The thickness of a film with (10-10) faces is adjusted until the electron affinity of Mg2SnS3 (P-3m1) lies within 0.02 eV of 2.93 eV. Each run uses r2SCAN as implemented in the unnamed plane-wave code. Each calculation must use one of the settings 6.6, 9.8, 13.1 and 16.4 Å. Settings outside this list are not available.

Starting at 9.8 Å, the calculation returns 3.00 eV. This value is too high. A single run does not show which way to go, so a second run is made at 16.4 Å. It gives 2.88 eV.

The runs at 9.8 Å and 16.4 Å enclose the target. The intermediate setting 13.1 Å gives 2.94 eV. This value is within the tolerance. The search ends after three runs.

The complete set of runs is given below in the order of execution.

```
thickness (Å)  electron affinity (eV)
9.8                              3.00
16.4                             2.88
13.1                             2.94
```